**Finding the strain along [100] under uniaxial stress at which Sc2HfO5 (Cmc2_1) reaches a target volume per atom**

Using SIESTA 5.4.2 with WC, we search for the strain along [100] under uniaxial stress that gives Sc2HfO5 (Cmc2_1) a volume per atom of 13.22 Å³, accepting any result within 0.01 Å³ of this value. Runs are available at -3.6, -2.4, -1.2 and 0 % and at no other setting.

A first calculation at 0 % gives a value of 13.28 Å³. As the current result is too high and stretching a crystal usually gives it more volume, the search continues on the side this indicates, with -2.4 %. That run gives 13.17 Å³. From a straight line through the last two points, the target should lie at about -1.3 %. The closest setting that can be used is -1.2 %, which yields 13.22 Å³. With this value inside the tolerance, the search is complete after three runs.